Which of 13 crystals of space group P3m1 has a maximum zone-centre phonon frequency without LO shift of 736.8 cm⁻¹, within 20.0 cm⁻¹? We calculate the maximum zone-centre phonon frequency without LO shift with r2SCAN in VASP, one candidate at a time.

Earlier calculations give the mean nearest-neighbour distance for every candidate, as shown in the following table.

\begin{tabular}{lr}
\hline
candidate & mean nearest-neighbour distance (Å) \\
\hline
AlGa2As2P & 2.41 \\
ScAlIn2N4 & 2.04 \\
Cd4Se3S & 2.61 \\
TiTaC & 2.16 \\
AlIn3SbAs3 & 2.63 \\
MgSnN2 & 2.05 \\
Al2GaSbP2 & 2.41 \\
AlIn2As3 & 2.54 \\
GaIn3N4 & 2.08 \\
AlGa2Sb3 & 2.66 \\
AlGa3P4 & 2.36 \\
GaIn2SbAs2 & 2.58 \\
HgPb2TeS2 & 2.75 \\
\hline
\end{tabular}

Among crystals of space group P3m1, earlier results show that the maximum zone-centre phonon frequency without LO shift is mostly lower when the mean nearest-neighbour distance is larger. This guides our choice of candidate.

The first candidate is GaIn3N4, and its maximum zone-centre phonon frequency without LO shift comes out as 670.0 cm⁻¹. To bring the value up toward the target, we try ScAlIn2N4, with a smaller mean nearest-neighbour distance of 2.04 Å. The result is 744.6 cm⁻¹. This lies within the tolerance, so the search ends with this crystal.